I want to find, among 15 crystals that contain titanium, one with an elastic constant C33 of 342.92 GPa within 20.00 GPa. Each candidate is calculated separately with PET-OMat-S in UPET 0.3.1. From earlier calculations, the candidates have the following mean nearest-neighbour distances.

```
candidate,mean nearest-neighbour distance (Å)
TiAl2W (I4/mmm),2.75
TiNbCN (I4_1md),2.15
TiTaSiC (R3m),2.29
MgTiSb2S6 (R3),2.49
TiCrSb2 (P-3m1),2.75
Ti2CrN3 (P-3m1),2.10
TiTaSi (P3_212),2.74
Ti2MoCN2 (P3m1),2.12
Hf2Ti2VN5 (I4mm),2.12
TiAgRu2 (I-4m2),2.74
TiCrC2 (P4/mmm),2.11
ZrTi3B8 (P6/mmm),1.97
TiTa3Co8 (P3m1),2.48
Ti6SiSnB (P-6),2.52
TiTaCuRu (P4mm),2.66
```

I choose using a trend from earlier results for crystals that contain titanium: where the mean nearest-neighbour distance is larger, the elastic constant C33 is mostly lower.

I begin with MgTiSb2S6 and get an elastic constant C33 of 59.69 GPa. Too low. I move to a smaller mean nearest-neighbour distance and choose ZrTi3B8 (1.97 Å), which gives 409.20 GPa. A straight line through the last two results puts the target at a mean nearest-neighbour distance of about 2.07 Å. Of the crystals left, Ti2CrN3 comes nearest (2.10 Å), and it gives 355.69 GPa. That matches the target of 342.92 GPa within the tolerance, so I stop here.